# Candidates for a given Young's modulus among crystals that contain silicon

The question addressed is which of 8 crystals that contain silicon has a Young's modulus of 115.59 GPa, within 10.00 GPa. The Young's modulus is calculated one candidate at a time with PET-OMat-S in UPET.

Below, the candidates are listed together with their volume per atom, known from earlier calculations.

\begin{tabular}{lrr}
\hline
candidate & structure & volume per atom (Å³) \\
\hline
Si4SnC5 & I-4 & 11.467 \\
LiZrSiP & P4/nmm & 15.824 \\
Si14GeSn & P-4m2 & 21.380 \\
Li6Si2B & P-62m & 13.115 \\
SiPb3 & P6\_3mc & 36.714 \\
Si5Pb & P-1 & 23.216 \\
TaV2SiC2 & P3m1 & 11.433 \\
WMoSi4 & P2 & 13.575 \\
\hline
\end{tabular}

Among crystals that contain silicon, a larger volume per atom has mostly been found together with a lower Young's modulus in earlier results. The choice of the next candidate is guided by this.

A first calculation was made for WMoSi4, giving 323.92 GPa.

Since the result was too high, Si5Pb was chosen next for its larger volume per atom of 23.216 Å³. A value of 100.11 GPa was obtained.

A linear estimate from the last two results places the target near a volume per atom of 22.549 Å³. The closest remaining candidate is Si14GeSn, at 21.380 Å³, for which 134.55 GPa was obtained.

At this stage the search is considered complete, with no crystal found. The results so far, read together with the search rule, point to a volume per atom between 21.380 Å³ and 23.216 Å³. No untried candidate is located in that range. Of all the results, the one for Si5Pb came closest, at 100.11 GPa. The total effort amounted to three runs.